Data on ZrHfC2 (R-3m): density versus pressure

The aim here is to find the pressure at which the density of ZrHfC2 (R-3m) reaches 9.9 g/cm³ within 0.1 g/cm³, using SevenNet-l3i5 calculations in SevenNet. Runs are available at 0, 2.5, 5 and 10 GPa and at no other settings, which means the setting in question can only be one of these.

The search begins at 0 GPa, where the result is 9.5 g/cm³. It is known that pressure raises the density. With the current value too low, this pointed the search toward 2.5 GPa, and the run there gave 9.6 g/cm³. A linear estimate from the last two results places the target near 10.0 GPa. The closest setting available is 10 GPa, where the value is 9.9 g/cm³. This lies within the tolerance, so the search ends here after three runs.